The aim is to find, among 11 crystals of space group R-3, a crystal whose elastic constant C12 is 36.58 GPa within 2.00 GPa. We use PET-OMAD-S in UPET 0.3.1 and calculate one candidate at a time. From earlier calculations, the candidates have the following formation energies.

| candidate | formation energy (eV/atom) |
|---|---|
| Mo6SbSe8 | −0.466 |
| Li2NbSbSe6 | −0.514 |
| LiW6Se8 | −0.451 |
| CuAg4AuSn6 | −0.028 |
| Sb3Se8 | −0.058 |
| Li2TaNbSe6 | −0.755 |
| CuAu5Sn6 | −0.180 |
| LiBi6Se8 | −0.343 |
| NbAl10W | −0.195 |
| TaNbAl10 | −0.212 |
| Li6InAuS4 | −0.863 |

For crystals of space group R-3, earlier results suggest that the formation energy and the elastic constant C12 tend to rise together. That helps in choosing which candidate to try. The search begins with NbAl10W. Its calculated elastic constant C12 is 49.99 GPa. Too high, so we pick a lower formation energy. For LiBi6Se8, with −0.343 eV/atom, we get 22.18 GPa. A straight line through the last two points reaches the target at a formation energy near −0.266 eV/atom. The best match left is TaNbAl10, with a formation energy of −0.212 eV/atom, which gives 37.96 GPa. This is the crystal we were after, which ends the search after three runs.